## The mean nearest-neighbour distance of crystals of four elements: finding a suitable crystal

In this exercise, the mean nearest-neighbour distance of 12 crystals of four elements is calculated candidate by candidate with PET-MAD-S 1.6 in UPET, until one is found at 2.021 Å within 0.030 Å.

Each candidate's mean atomic mass is known already, and the table below lists it.

| candidate | structure | mean atomic mass (u) |
|---|---|---|
| InAgB4C4 | P2/m | 31.4 |
| ScAlGa2N4 | P-42m | 33.4 |
| TaReMo2P4 | Pmm2 | 85.4 |
| CsMg4AsN2 | P4/mmm | 41.6 |
| NaSeCN | R3m | 32.0 |
| Zn4TeSeS2 | P3m1 | 66.5 |
| Sr2HfRuO6 | P4/mbm | 55.1 |
| Y3BiSe2O4 | Amm2 | 69.8 |
| TaW2Mo2C5 | P-6m2 | 80.1 |
| Li3AgAuF5 | Imm2 | 42.1 |
| ZrTi2Cd2Sn2 | Fmmm | 92.7 |
| Sr2VGaO6 | P4/mmm | 39.2 |

Since earlier results for crystals of four elements show that a higher mean atomic mass mostly accompanies a larger mean nearest-neighbour distance, we let the mean atomic mass guide the choice.

We begin with TaReMo2P4, for which the calculation gives 2.454 Å. This is too high, so a crystal with a lower mean atomic mass is taken next: Sr2HfRuO6, with a mean atomic mass of 55.1 u. It gives 2.127 Å. A linear estimate from the last two results places the target near a mean atomic mass of 45.3 u. The closest remaining candidate is Li3AgAuF5, with 42.1 u. It yields 2.031 Å. The value is within the tolerance of the target, and this crystal is the one sought.